**Finding a target longitudinal speed of sound among crystals of two elements**

This search covers 12 crystals of two elements. The target is a longitudinal speed of sound of 4.8 km/s, within 0.1 km/s. We run PET-OMAD-S in UPET for one candidate at a time. The table below shows the volume per atom for each candidate. These values come from earlier calculations.

```
candidate  structure  volume per atom (Å³)
CaB6           Pm-3m                 10.05
Al2Os         I4/mmm                 13.78
LaSe       rock salt                 27.27
Al3Ni          P-6m2                 14.19
ZrOs2       P6_3/mmc                 16.45
WN           WC type                 10.11
BaH2        fluorite                 20.23
ZnRh       CsCl type                 13.11
VMo3           Fm-3m                 14.70
ZrPt            Cmcm                 18.68
RuSi       CsCl type                 12.31
NbW2          I4/mmm                 16.28
```

We use a trend from earlier results. In crystals of two elements, a larger volume per atom usually comes with a lower longitudinal speed of sound.

1. For RuSi, the first candidate, the longitudinal speed of sound is 6.8 km/s.
2. The result is too high. Next comes a crystal with a larger volume per atom. We take ZrPt (18.68 Å³) and get 4.3 km/s.
3. A straight line through the last two results puts the target at a volume per atom of about 17.41 Å³. Of the crystals left, ZrOs2 comes nearest, with 16.45 Å³. It gives 4.8 km/s.

This matches the target of 4.8 km/s. The search ends here.